Which of 9 crystals that contain silicon has a Young's modulus of 166.47 GPa, within 10.00 GPa? The candidates were calculated one at a time with PET-OMAD-S in UPET to answer this. The table below lists the volume per atom of each candidate, as known from earlier calculations.

```
candidate	structure	volume per atom (Å³)
SiGe5Pb4	Imm2	29.29
Zr2Hf2Si4Se3S	I4mm	17.44
La2Y2Si3	P-6m2	30.50
Si3GeC2	P3m1	12.98
VWMo2Si8	I-4m2	13.12
Ti3W3Si4	Amm2	14.28
Zr3Ru2WSi3	Amm2	15.81
TiPd2PtSi3Ge	Pm	15.13
Si3N4	P31c	10.54
```

For crystals that contain silicon, previous results indicate that the Young's modulus is mostly lower when the volume per atom is larger, and the search made use of this.

For Ti3W3Si4, the first candidate, the calculated Young's modulus is 287.74 GPa. To bring the value down, the search moves to a larger volume per atom and takes Zr2Hf2Si4Se3S (17.44 Å³), which gives 187.33 GPa. Since the result lies above the target, the next candidate has a larger volume per atom. It is SiGe5Pb4, at 29.29 Å³, and it gives 43.20 GPa. Taken together, the results so far and the rule guiding the search place the sought crystal at a volume per atom between 17.44 Å³ and 29.29 Å³. None of the untried candidates falls in that interval, so the search ends here without a match. The nearest result was that of Zr2Hf2Si4Se3S, at 187.33 GPa.